# Screening crystals of three elements by volume per atom

The task is to find which of 11 crystals of three elements has a volume per atom of 20.31 Å³, to within 0.40 Å³. Calculations with PW91 in ABINIT 10.8.3 give the volume per atom of one candidate at a time. The table below lists the mean atomic mass of each candidate, which is already known.

```
candidate	structure	mean atomic mass (u)
MgCuSn	half-Heusler	68.85
ScNbO4	P-4m2	33.64
Al3AsP2	P3m1	36.30
Na3LiH4	Pm-3m	9.99
BaZrO3	cubic perovskite	55.31
Li3AgCl4	Pm-3m	33.81
PbTiO3	P4mm	60.61
MgCuSb	half-Heusler	69.87
NaCuCl2	P4/mmm	39.36
WSiC2	R3m	58.99
Pb2SeS	P4/mmm	131.36
```

Among crystals of three elements, a higher mean atomic mass mostly goes with a larger volume per atom, as earlier results show. The search uses this to pick candidates.

First in line is WSiC2, with a calculated volume per atom of 11.76 Å³.

That is too low, so the next candidate has a higher mean atomic mass: Pb2SeS, at 131.36 u. It gives 28.44 Å³.

Too high, so we pick a crystal with a lower mean atomic mass. The choice is MgCuSb, at 69.87 u, which gives 20.30 Å³.

This matches the target of 20.31 Å³, and the search stops after three runs.